Target: a change in volume per atom of −2.715 % within 0.300 % for BaSrHfTiO6 (F-43m). Variable: pressure. Calculations: PBEsol, Quantum ESPRESSO 7.5. Runs can be made only at 5, 10, 15 and 20 GPa.

The first run is at 15 GPa and gives −6.947 %. Below the target, with no direction known from a single run. Run 2, at 20 GPa: −8.782 %. The last two runs, joined by a straight line, put the target near 3.5 GPa. Run at 5 GPa, the closest available: −2.625 %. That meets the target: 5 GPa, with −2.625 %, after three runs.